Matching a required effective hole mass within crystals of space group I-4

Which of 14 crystals of space group I-4 has an effective hole mass of 0.426 mₑ, within 0.070 mₑ? Effective hole mass is calculated for one candidate at a time with PBE in the unnamed plane-wave code.

The table lists the minimum direct gap of every candidate, taken from earlier calculations.

| candidate | minimum direct gap (eV) |
|---|---|
| ScPS4 | 1.61 |
| ZnHgSiSe4 | 1.29 |
| Li2CdSiS4 | 3.26 |
| LiIn2CuS4 | 0.73 |
| K2ZnSiSe4 | 2.21 |
| Ga2CdTe4 | 1.05 |
| GaInHgTe4 | 0.61 |
| Ga2CdSe4 | 1.34 |
| AlGaAg2Te4 | 0.57 |
| GaAuGeSe4 | 0.56 |
| Ga2CdS4 | 2.09 |
| KIn2AgS4 | 1.04 |
| Mg2SiSnN4 | 2.32 |
| Li2CdSiSe4 | 2.40 |

Among crystals of space group I-4, a larger minimum direct gap has mostly gone with a larger effective hole mass in earlier results, and the search uses this.

1. ZnHgSiSe4 is calculated first. Result: 0.789 mₑ.
2. Above target. A candidate with a smaller minimum direct gap is taken: KIn2AgS4, minimum direct gap = 1.04 eV, giving 2.336 mₑ.
3. KIn2AgS4 does not follow the rule of thumb: its result lies further from the target. Minimum direct gap alone does not determine the outcome. Since the value is above the target, GaAuGeSe4 is chosen for its smaller minimum direct gap (0.56 eV). Result: 0.192 mₑ.
4. A straight line through the last two results puts the target at a minimum direct gap of about 0.61 eV. Of the candidates left, GaInHgTe4 comes nearest, at 0.61 eV, and it gives 0.164 mₑ.
5. With GaInHgTe4, the search moved away from the target, showing that minimum direct gap is not all that counts. Since the value is below the target, LiIn2CuS4 is chosen for its larger minimum direct gap (0.73 eV). Result: 0.469 mₑ.

Search complete: this crystal meets 0.426 mₑ.